Screening crystals that contain tin by mean nearest-neighbour distance

Which of 15 crystals that contain tin has a mean nearest-neighbour distance of 2.65 Å, within 0.04 Å? We calculated the mean nearest-neighbour distance for one candidate at a time with MACE-MPA-0 in MACE 0.3.16. The candidates with their known mean atomic mass:

| candidate | structure | mean atomic mass (u) |
|---|---|---|
| ScPtSn2 | P4/mmm | 119 |
| Be2GeSnSb4 | I-4 | 87 |
| SiSn3O8 | P2/m | 43 |
| La2HgSnO6 | R-3 | 69 |
| SnPb4TeSe4 | R3m | 139 |
| NdAuSn | P6_3mc | 153 |
| SiGe2SnS5 | Cm | 50 |
| Pd3Pt2Ge2Sn3 | P3m1 | 121 |
| FeNi2Sn3 | Cmmm | 88 |
| SnSe2 | Fd-3m | 92 |
| LiAlSn2O6 | R3 | 37 |
| HfSnO4 | R-3m | 60 |
| ZnSnO2 | P4/mmm | 54 |
| SrTiSnPbO6 | P4/mmm | 56 |
| MgSnPb | Fmmm | 117 |

For crystals that contain tin, earlier results show that a higher mean atomic mass mostly goes with a larger mean nearest-neighbour distance. The choice of candidate follows this.

For SiSn3O8, the first candidate, the mean nearest-neighbour distance is 1.95 Å. Too low. A higher mean atomic mass should help, so MgSnPb (117 u) comes next, giving 3.11 Å. A linear estimate from the last two points suggests a mean atomic mass near 88 u. The closest remaining candidate is FeNi2Sn3, at 88 u, giving 2.62 Å. That identifies the crystal sought, and no further candidates are needed.